Finding the thickness of a film with (001) faces that gives Cs2Se (Pnma) a chosen band gap

For Cs2Se (Pnma), the task is to locate the thickness of a film with (001) faces that gives a band gap of 2.086 eV, with a tolerance of 0.006 eV. The runs are done with r2SCAN in VASP. We cannot choose the setting freely, because runs are possible only at 5.3, 10.7, 16 and 21.4 Å.

A first calculation at 5.3 Å yields 1.656 eV.

Since the first run, made at the end of the range, gave a value that was too low, every setting that could raise it lies on the same side. We take 10.7 Å next and find 2.024 eV.

We continue in the same direction to 16 Å, since the last step did not go far enough, and obtain 2.071 eV.

The last step went the right way but not far enough, so the next run is at 21.4 Å, further on. It gives 2.085 eV.

With this value inside the tolerance, the search is complete after four runs.